I wanted to find the strain along [100] under uniaxial stress at which the band gap of H5C9SClO (P-1) reaches 1.151 eV, within 0.004 eV, using rVV10 calculations in VASP. The available settings are limited to -3.6, -2.4, -1.2 and 0 %, and I have no runs at any other value.

Starting point: 0 %, result 1.241 eV.

I started at the end of the available range and got a value that was too high. That leaves only the settings on one side, and I continued with -2.4 %, which gave 1.195 eV.

I continued in the same direction to -3.6 %, since the previous step had not gone far enough. It gave 1.152 eV.

The result lies within the tolerance of the target, so no further runs are needed.

The table below lists all runs described above in the order in which I made them.

```
strain (%)  band gap (eV)
0                   1.241
-2.4                1.195
-3.6                1.152
```